We look for the share of Ga replaced by Al that brings the density of Ga2PN (Cm) to 3.55 g/cm³ (tolerance 0.10 g/cm³), calculating with PET-MAD-S 1.6 in UPET 0.3.1. Only a fixed set of settings can be run here: 0, 37.5, 62.5, 87.5 and 100 %.

Run one is at 100 % and yields 2.79 g/cm³. Too low on the first run, at the edge of the range. Only one direction is left to search. With 87.5 %, the result is 3.07 g/cm³. Drawing a straight line through the last two results gives roughly 66 %. The nearest setting we can use is 62.5 %, and it gives 3.62 g/cm³. Close enough to the target of 3.55 g/cm³. The search ends after three runs.